Searching crystals that contain strontium for a target mean nearest-neighbour distance

The aim is to find, among 17 crystals that contain strontium, a crystal whose mean nearest-neighbour distance comes to 2.83 Å within 0.04 Å. The mean nearest-neighbour distance of one candidate at a time is calculated with PBEsol in CP2K.

The table below gives the mean atomic mass of each candidate, which was already known before the search began.

```
candidate       structure  mean atomic mass (u)
SrCd2O3              Immm                  60.1
BaSr7Zn4S12            Pm                  58.2
SrZrO3                R3m                  45.4
SrZr2PbO6            Amm2                  57.3
Sr3InO              Pm-3m                  78.7
SrHfCO                R3m                  73.5
Sr3Al6InCd2Sb3       P31m                  75.3
Sr2ZrTiO6            I4/m                  41.0
BaSrTi2O6           Fm-3m                  41.7
BaSrHf2O6          P4/mmm                  67.8
Sr4Bi2O            I4/mmm                 112.1
SrFe2P2            I4/mmm                  52.3
SrCa3Nb2O9          P-3m1                  35.8
SrSn2PbO6           P-6m2                  62.8
Sr2NbSnO6          P4/mmm                  48.3
SrCl2            fluorite                  52.8
SrCa4                I4/m                  49.6
```

Among crystals that contain strontium, earlier results indicate that a higher mean atomic mass mostly goes with a larger mean nearest-neighbour distance, so the search was steered by the mean atomic mass of each candidate.

The search begins with BaSr7Zn4S12, and the calculation gives 2.56 Å. To bring the value up, the search turns to BaSrHf2O6, which has a higher mean atomic mass of 67.8 u. Its result is 2.22 Å. With BaSrHf2O6, the result moved the wrong way despite the rule of thumb, so other factors besides the mean atomic mass play a part. The search is continued. Being below the target, this calls for a higher mean atomic mass. The next candidate is therefore Sr3InO, whose mean atomic mass of 78.7 u leads to 2.81 Å. This crystal is therefore the one the search was looking for, found after three runs.